The task was to find which of 10 films that contain aluminium has an ionisation energy of 5.85 eV, within 0.04 eV. The ionisation energy was calculated for one candidate at a time with PBE+D3(BJ) in GPAW 26.7.0. Before these calculations, all structures were relaxed with PBEsol. Previously calculated band gaps of the candidates are listed below.

| candidate | crystal structure | film | band gap (eV) |
|---|---|---|---|
| AlInAsP(11-20) | R3m | 4.1 Å | 1.9 |
| Al5AsP4(100) | I-4 | 8.7 Å | 0.6 |
| AlGa2Sb3(100) | Imm2 | 8.7 Å | 0.6 |
| Al4AsP3(010) | Cm | 9.8 Å | 0.9 |
| AlGaInSb3(010) | Imm2 | 8.9 Å | 0.6 |
| AlIn2P3(010) | Imm2 | 6.1 Å | 0.7 |
| GaAlAs2(11-20) | R3m | 6.0 Å | 0.2 |
| AlGa2N3(010) | Imm2 | 14.2 Å | 2.2 |
| AlGaInP3(010) | Imm2 | 9.9 Å | 0.9 |
| AlGaSbP(11-20) | P3m1 | 6.1 Å | 0.4 |

The choice was guided by earlier results for films that contain aluminium, among which a larger band gap mostly went with a higher ionisation energy. The initial candidate, GaAlAs2(11-20), yielded an ionisation energy of 5.17 eV. The value was below the target. Al4AsP3(010) followed, with a larger band gap of 0.9 eV, and yielded 5.61 eV. Too low. The next candidate, AlInAsP(11-20), had a larger band gap (1.9 eV) and gave 5.43 eV. The result for AlInAsP(11-20) moved away from the target, contrary to the rule of thumb, so the band gap was not all that counted. The search continued. Since the value fell short of the target, AlGa2N3(010) was chosen for its larger band gap of 2.2 eV. The result was 5.87 eV. The result met the target of 5.85 eV within the tolerance, so this was the crystal being sought.